# A search over crystals of space group Cm that contain nitrogen for a chosen Young's modulus

The task is to find, among 12 crystals of space group Cm that contain nitrogen, a crystal whose Young's modulus is 326.5 GPa to within 10.0 GPa. Each candidate is calculated in turn with PET-OMAD-S, using UPET. From earlier calculations we know the formation energy of each candidate, and these values are collected in the table that follows.

```
candidate     formation energy (eV/atom)
AlB5As3N3                          -0.19
Zr2Hf3C2N3                         -1.63
Zr3Hf5N8                           -1.96
YAl2InN4                           -0.97
Sc4InB2N7                          -1.10
ScAlInN3                           -1.05
Nb3V3CN5                           -1.14
AlGa2InAs2N2                       -0.25
Sc4Al2InN7                         -1.49
Sc2AlGaIn2N6                       -0.92
YSc3InN5                           -1.56
InTlN2                              0.40
```

Since earlier results for crystals of space group Cm that contain nitrogen show that those with a higher formation energy mostly have a lower Young's modulus, we let the formation energy guide our choice.

The first candidate is InTlN2, and the calculation gives 114.2 GPa. Since we are below the target, the next candidate should have a lower formation energy. We choose Sc2AlGaIn2N6, whose formation energy is -0.92 eV/atom, and get 160.0 GPa. Because the value is below the target, we look for a lower formation energy and take Zr2Hf3C2N3 (-1.63 eV/atom). Its result is 387.8 GPa. From the last two results, a linear estimate gives a formation energy of roughly -1.44 eV/atom. Among the candidates left, Sc4Al2InN7 is nearest with -1.49 eV/atom. The result is 331.6 GPa. That makes this crystal the one sought, and no further candidates need to be checked.